### A crystal with a given band gap among crystals that contain silicon

Task: find which of 10 crystals that contain silicon has a band gap of 4.364 eV within 0.200 eV, calculating the band gap with LDA in VASP for one candidate at a time. Structures: relaxed with PBE before these calculations. Candidates with their known mean atomic mass:

| candidate | structure | mean atomic mass (u) |
|---|---|---|
| Zr2SiC | Pmm2 | 55.64 |
| Pt4SiGe | P-6m2 | 146.84 |
| Si2GeO6 | C2 | 24.98 |
| SiGeO4 | C222_1 | 27.45 |
| Sc2SiGeO7 | Cm | 27.51 |
| SnSiO4 | P6_3 | 35.13 |
| W2MoSi6 | C2/m | 70.24 |
| SiGeO4 | Cmmm | 27.45 |
| ZrHfCo4Si4 | C2/m | 61.78 |
| NiPdSi2 | P2_1/m | 55.32 |

Guide: for crystals that contain silicon, earlier results show a smaller band gap mostly where the mean atomic mass is higher.

Pt4SiGe comes first and yields 0.000 eV.

The result is too low. ZrHfCo4Si4, with the lower mean atomic mass of 61.78 u, follows and gives 0.000 eV.

Too low. Next is Si2GeO6, whose mean atomic mass is lower (24.98 u). Result: 4.376 eV.

So this crystal is the one sought.